## Finding the strain along [100] under uniaxial stress that gives ReW2MoTe8 (Pm) a chosen volume per atom

The task: find the strain along [100] under uniaxial stress at which ReW2MoTe8 (Pm) has a volume per atom of 24.511 Å³, within 0.010 Å³. We calculate with PBE+D3(BJ) in VASP. We restrict the search to -1.6, -0.8, 0, +0.8 and +1.6 %, since these are the only settings at which a run is possible.

A first calculation at +1.6 % gives 24.643 Å³. The value so far is too high. Since stretching a crystal usually gives it more volume, we move to +0.8 %, which gives 24.576 Å³. If we draw a straight line through the last two results, it hits the target near +0.02 %. At 0 %, the nearest setting, we obtain 24.506 Å³. This is within the tolerance, so the search stops here.